### The elastic constant C44 of crystals that contain mercury and the search for a target value

We searched 17 crystals that contain mercury for one with an elastic constant C44 of 30.1 GPa, within 2.0 GPa. Each candidate was calculated in turn with PBE in SIESTA. For each candidate, the volume per atom is known from earlier calculations, as shown in the following table.

| candidate | structure | volume per atom (Å³) |
|---|---|---|
| HgCdSe2 | R3m | 30.889 |
| Cd2HgTe3 | I-4m2 | 35.853 |
| Ca4Li2CdHg | R-3m | 27.405 |
| Cd3HgSeS3 | P3m1 | 27.364 |
| CdHgS2 | P4/mmm | 21.371 |
| HgRu2Si | P4/mmm | 15.069 |
| HgZnTe2 | R3m | 33.578 |
| LuMgHg2 | Heusler | 21.127 |
| LuHg | CsCl type | 23.161 |
| HgAl2Se4 | spinel | 23.773 |
| ZnHgS2 | P3m1 | 23.908 |
| NaHgP | P4/nmm | 22.524 |
| HgCdTe2 | R3m | 36.631 |
| Li3Hg | Fm-3m | 16.621 |
| Ga2HgS4 | I-4 | 23.847 |
| CdHgS2 | R3m | 26.862 |
| BaHgO2 | R-3m | 24.297 |

We guided the choice by a trend seen in earlier results for crystals that contain mercury. Those with a larger volume per atom mostly show a lower elastic constant C44. For Ca4Li2CdHg, the first candidate, the elastic constant C44 is 13.4 GPa. The value is too low. The next candidate, LuHg, has a smaller volume per atom of 23.161 Å³ and gives 44.1 GPa. A straight line through the last two results puts the target at a volume per atom of about 25.096 Å³. Of the remaining candidates, BaHgO2 comes nearest (24.297 Å³). It gives 1.6 GPa. The result falls short of the target. HgAl2Se4, with its smaller volume per atom of 23.773 Å³, gives 41.4 GPa. The value is too high. The next candidate, ZnHgS2, has a larger volume per atom of 23.908 Å³ and gives 19.3 GPa. To raise the result, we chose Ga2HgS4, whose volume per atom is smaller (23.847 Å³). This gives 29.9 GPa. The result is within the tolerance, so the search ends with this crystal after six runs.